Our task is to locate the strain along [111] under uniaxial stress that brings the minimum direct gap of GaSb (zinc blende) to 0.359 eV, within 0.010 eV, by means of r2SCAN calculations in VASP 6.6.1. The search is restricted to the settings at which runs can be performed, namely 0, +0.75, +1.5 and +2.25 %.

We begin at 0 %, which yields 0.390 eV. The first run was made at the extreme setting, and the value obtained is too high. Only settings on one side remain, so +1.5 % is taken next. It gives 0.269 eV. The runs at 0 % and +1.5 % bracket the target. A calculation at +0.75 %, between these two, gives 0.329 eV. The settings 0 % and +0.75 % are neighbours, and their results bracket the target of 0.359 eV. Neither result, however, lies within the tolerance. The closer of the two is +0.75 %, with 0.329 eV. A straight line between the two results reaches the target at about +0.38 %.